We sought the biaxial strain in the (100) plane at which Zr5CN4 (C2/m) had a density of 7.19 g/cm³, within 0.02 g/cm³, and answered the question with PBEsol in VASP. Calculations could be performed at 0, +1, +2 and +3 %, and at these settings alone.

The search began at 0 %, where the value came out at 7.25 g/cm³. The value obtained so far was too high. Since stretching a crystal usually lowers its density, the next run used +1 %, which gave 7.15 g/cm³. 0 % and +1 % were neighbouring settings, and the target of 7.19 g/cm³ lay between their results, yet neither came within the tolerance. The closer was +1 %, with 7.15 g/cm³. A straight line between the two results reached the target at about +0.6 %.